## Searching among crystals of space group P-3m1 for a chosen elastic constant C33

We want a crystal with an elastic constant C33 of 266 GPa, to within 20 GPa, from a list of 14 crystals of space group P-3m1. The calculations, with PBEsol in the unnamed plane-wave code, go one candidate at a time. Earlier calculations already provide the volume per atom of each candidate, as listed below.

\begin{tabular}{lr}
\hline
candidate & volume per atom (Å³) \\
\hline
Al3Co2 & 13.310 \\
Ti3C2N & 9.694 \\
Na2PdC2 & 17.912 \\
Hf3C2N & 11.990 \\
Lu2O3 & 12.500 \\
Ba3ZrSn2O9 & 14.189 \\
Cs5RbF6 & 25.645 \\
AlCu2Pt & 13.259 \\
CuAg5Sn6 & 21.736 \\
Ba5Ta2Nb2O15 & 14.082 \\
Y3Sb2S & 25.719 \\
SrCaO2 & 14.989 \\
TaNbC & 13.717 \\
ZrSi2N3 & 9.241 \\
\hline
\end{tabular}

Earlier results for crystals of space group P-3m1 show that those with a larger volume per atom mostly have a lower elastic constant C33. This trend guides the choice among the candidates.

The calculation for AlCu2Pt, the first candidate, gives 308 GPa. The last result lies above the target, which calls for a larger volume per atom. The candidate Ba3ZrSn2O9, at 14.189 Å³, yields 276 GPa. The value now falls within the accepted range around the target, so this is the crystal the search was after.